Our goal is a volume per atom of 22.7 Å³, within 0.7 Å³, among 17 crystals that contain germanium. We run MACE-MPA-0 in MACE on one candidate at a time. Before starting, here is the mean atomic mass of every candidate, taken as known.

| candidate | mean atomic mass (u) |
|---|---|
| CsGeI3 (cubic perovskite) | 117 |
| YMn6Ge2Sn4 (P6/mmm) | 80 |
| Zn2Cu4GeSnSe8 (C2) | 76 |
| SiGeO4 (F-43m) | 27 |
| SiGe (NiAs type) | 50 |
| YGe (Cmcm) | 81 |
| Ge11C (P3m1) | 68 |
| In2CuGeO6 (P-6m2) | 46 |
| La2AlPt4Si2Ge (P4mm) | 121 |
| Ni2SiGe (Pmn2_1) | 55 |
| YMn6Si4Ge2 (P6/mmm) | 52 |
| HfSiGeSnO8 (Imm2) | 44 |
| BaIrGe (P4/nmm) | 134 |
| CuGeSbSe (R3m) | 84 |
| Ti4Si3Ge (R3) | 44 |
| Si3GeC2S2O2 (P1) | 28 |
| Ni2Pd4GeSn2 (Pm) | 95 |

The choice is guided by what earlier results show for crystals that contain germanium: where the mean atomic mass is higher, the volume per atom is mostly larger as well.

The search begins with SiGe. Its volume per atom is 18.4 Å³.

Since the result is too low, the next candidate should have a higher mean atomic mass. We take Zn2Cu4GeSnSe8 (76 u) and get 23.3 Å³.

This is the crystal we were looking for, so the search stops here.